For ZnCd2S3 (I-4m2) we search for the share of Cd replaced by Mg that gives a refractive index of 2.17 within 0.01. Each run is a PBEsol calculation in VASP 6.6.1. Runs are possible only at 25, 50, 75 and 100 %.

The first run, at 75 %, gives 2.24.

We are above the target and do not yet know which way to move. So the next run is at 100 %, which gives 2.17. This is close enough to the target of 2.17, and the search stops after two runs.